Which share of Si replaced by Sn brings the lattice parameter a of SiO2 (P6_3/mmc) to 6.285 Å, within 0.050 Å, was established by successive PBEsol calculations with VASP 6.6.1. Calculations are available only at 0, 25, 50, 75 and 100 %, so the search is confined to these settings.

The value obtained at 50 %, the starting point, is 5.754 Å. To learn how the value responds, a second run at 25 % follows the first, too low, result. It gives 5.440 Å. A linear estimate based on the two most recent runs places the target near 92 %, so the next calculation is made at 100 %, the closest available setting. It yields 6.255 Å. This is close enough to the target of 6.285 Å, and the search ended after three runs.